**Debye temperature across crystals that contain sodium: looking for a match to the target**

Using PBEsol in VASP, the Debye temperature was calculated for one candidate at a time, to find which of 8 crystals that contain sodium reaches 458 K, within 10 K. For reference, here is the mean nearest-neighbour distance of every candidate, taken from previous calculations.

```
candidate                  mean nearest-neighbour distance (Å)
Na2MgSe2 (Ibam)                                          2.686
Na3CaLaSe4 (P-43m)                                       2.842
RbNa3F4 (Pm-3m)                                          2.516
NaMgF3 (cubic perovskite)                                2.111
CsNa3Cl4 (Pm-3m)                                         3.085
Na2CdSe2 (Ibam)                                          2.746
Na2HCl (P4/mmm)                                          2.681
Na2HF (P4/mmm)                                           2.343
```

For crystals that contain sodium, previous calculations suggest a simple rule: where the mean nearest-neighbour distance is larger, the Debye temperature is mostly lower. The next candidate is picked accordingly.

A first calculation for Na2MgSe2 yields a Debye temperature of 212 K. Since the value is too low, the next candidate should have a smaller mean nearest-neighbour distance. That is NaMgF3, at 2.111 Å, and it yields 572 K. A linear estimate from the last two results points to a mean nearest-neighbour distance near 2.293 Å. The closest remaining candidate is Na2HF, at 2.343 Å, which yields 487 K. Drawing a straight line through the two most recent results gives a mean nearest-neighbour distance of roughly 2.422 Å. Among those left, RbNa3F4 (2.516 Å) is nearest, and its result is 354 K. Result: none. Judging by the results so far and the search rule, the mean nearest-neighbour distance of the wanted crystal should be between 2.343 Å and 2.516 Å. No candidate left to try has a mean nearest-neighbour distance in that range. The best result, 487 K, belongs to Na2HF.